**Which strain along [1-100] under uniaxial stress gives TiCoNiSi6 (P3m1) the volume per atom we want?**

We want to know at which strain along [1-100] under uniaxial stress the volume per atom of TiCoNiSi6 (P3m1) comes to 13.76 Å³, allowing 0.01 Å³ either way. PBEsol calculations in VASP will tell us. Keep in mind that runs exist for -2, -1, 0, +1 and +2 % only.

The first run, at 0 %, gives 13.86 Å³.

The current value is too high. We know that stretching a crystal usually gives it more volume. That points to -2 % as the next setting, and it gives 13.76 Å³. That is close enough to the target of 13.76 Å³, and we stop after two runs.